The question now is which of 11 crystals of space group P-43m has a band gap of 0.43 eV, to within 0.05 eV. I calculate the band gap with PBEsol+D3(BJ) in VASP, one candidate at a time. What I have to start with is the mean atomic mass of each candidate, listed below.

| candidate | mean atomic mass (u) |
|---|---|
| Hg3PbTe4 | 164.9 |
| ZnCd3Te4 | 114.1 |
| Cd4Te3S | 108.1 |
| Al4As3P | 45.5 |
| Al4SbAs3 | 56.8 |
| AlIn3As4 | 83.9 |
| Al3InAs4 | 61.9 |
| In4SbAs3 | 100.7 |
| ZnCd3S4 | 66.4 |
| Cd3PbTe4 | 131.9 |
| ZnCd3Se4 | 89.8 |

Within crystals of space group P-43m, earlier results point to a trend: the mean atomic mass and the band gap mostly move in opposite directions. I choose the next candidate with this in mind. My first choice is ZnCd3Te4, with a result of 0.88 eV. Too high, then. I move to Cd3PbTe4, whose mean atomic mass is higher at 131.9 u, and get 0.41 eV. This is near enough to 0.43 eV, and I take this crystal as the one sought.